NbV2N3 (P-6): reaching a target density by varying the biaxial strain in the (0001) plane

The task is to find the biaxial strain in the (0001) plane at which NbV2N3 (P-6) has a density of 6.46 g/cm³. A deviation of 0.02 g/cm³ is allowed. Each run uses PBEsol in SIESTA. The calculations can be done only at 0, +0.75, +1.5 and +2.25 %.

A first run at +1.5 % gives 6.41 g/cm³. The result so far is too low. We know that stretching a crystal usually lowers its density. So the next run uses 0 %. It gives 6.57 g/cm³. A linear estimate from the last two runs points to about +1.03 %. We take the nearest setting, +0.75 %. The result is 6.49 g/cm³. The search ends without a match. The results for +0.75 % and +1.5 % lie on either side of 6.46 g/cm³. Both miss the tolerance. We report +0.75 %, with 6.49 g/cm³, as the closest. Between the two results, a straight line reaches 6.46 g/cm³ at about +1.03 %.